The question addressed is which of 10 crystals that contain scandium has an effective hole mass of 2.128 mₑ, within 0.060 mₑ. The effective hole mass is calculated one candidate at a time with PBE in Quantum ESPRESSO. Values of band gap from earlier calculations are given below for each candidate.

| candidate | band gap (eV) |
|---|---|
| ScTaPb2O6 (Amm2) | 2.896 |
| Sc5Ga2InN8 (P1) | 1.454 |
| ScAlO3 (Cc) | 4.194 |
| Y3Sc3GaN7 (R3m) | 0.303 |
| YSc4B2N7 (Cm) | 0.818 |
| La2ScAlO6 (P4/mmm) | 2.985 |
| YScTa2O8 (C2) | 3.814 |
| Sc3Zn2InO8 (Cm) | 2.261 |
| LuScAl2O6 (I-42m) | 3.125 |
| Sc3Al3Ga2N8 (P3m1) | 2.619 |

For crystals that contain scandium, it is known from earlier results that a larger band gap mostly goes with a larger effective hole mass. Candidates are chosen with this in mind. A first calculation was made for Y3Sc3GaN7, giving 0.506 mₑ. The value is too low. The search moves to a larger band gap. For ScTaPb2O6, with 2.896 eV, the result is 0.630 mₑ. To bring the result up, a candidate with a larger band gap is needed. The next calculation is for ScAlO3, with a band gap of 4.194 eV, and gives 3.039 mₑ. The linear estimate based on the last two results is a band gap of about 3.703 eV. Since YScTa2O8, with 3.814 eV, comes nearest among the remaining candidates, it was chosen, and 2.128 mₑ was found. This crystal is therefore taken to be the one sought, and the search is concluded after four runs.